**Finding the strain along [0001] under uniaxial stress that gives La2O3 (P-3m1) a chosen density**

I tried to determine the strain along [0001] under uniaxial stress at which La2O3 (P-3m1) reaches a density of 6.72 g/cm³, allowing a deviation of 0.01 g/cm³. All runs were done with PET-MAD-S 1.6 in UPET. Only -3.6, -2.4, -1.2 and 0 % could be used as settings in my runs.

The first calculation was at 0 %, and the result was 6.64 g/cm³.

The value so far was too low. Since stretching a crystal usually lowers its density, I moved to -2.4 %, which gave 6.72 g/cm³.

Because this result is within the tolerance of the target, I did not need any further runs.